Among 11 crystals of space group P1 that contain sulfur, we look for one with a band gap of 1.75 eV within 0.10 eV, calculating the band gap with PBE in VASP for one candidate at a time. Each candidate comes with a known mean atomic mass, collected in the table below.

```json
[
  {"candidate": "Cu2PbS4", "mean atomic mass (u)": 66.1},
  {"candidate": "BeSn2S3", "mean atomic mass (u)": 57.1},
  {"candidate": "BaS", "mean atomic mass (u)": 84.7},
  {"candidate": "Mg4Zn3Be5S12", "mean atomic mass (u)": 30.1},
  {"candidate": "Zn4SeS3", "mean atomic mass (u)": 54.6},
  {"candidate": "SnPb2S3", "mean atomic mass (u)": 104.9},
  {"candidate": "ZrS", "mean atomic mass (u)": 61.6},
  {"candidate": "Sn3Se2S", "mean atomic mass (u)": 91.0},
  {"candidate": "Al3S4I", "mean atomic mass (u)": 42.0},
  {"candidate": "Na2S", "mean atomic mass (u)": 26.0},
  {"candidate": "NbWS4", "mean atomic mass (u)": 67.5}
]
```

The choice follows a trend from earlier results for crystals of space group P1 that contain sulfur: where the mean atomic mass is higher, the band gap is mostly smaller.

We begin with Sn3Se2S, which gives 0.61 eV.

To bring the result up, we take a crystal with a lower mean atomic mass, namely NbWS4 at 67.5 u. Its result is 0.00 eV.

With NbWS4, the search moves away from the target instead of toward it, so the mean atomic mass is not the only factor. Since the result is too low, the next candidate has a lower mean atomic mass. We choose Mg4Zn3Be5S12 (30.1 u) and obtain 3.38 eV.

A straight line through the last two results puts the target at a mean atomic mass of about 48.1 u. Of the remaining candidates, Al3S4I comes closest, with 42.0 u, and gives 2.37 eV.

The last two results, joined by a straight line, point to a mean atomic mass of about 49.3 u. Among the candidates left, Zn4SeS3 with 54.6 u is nearest, and its result is 1.74 eV.

With this value within the tolerance, the search has found its crystal after five runs.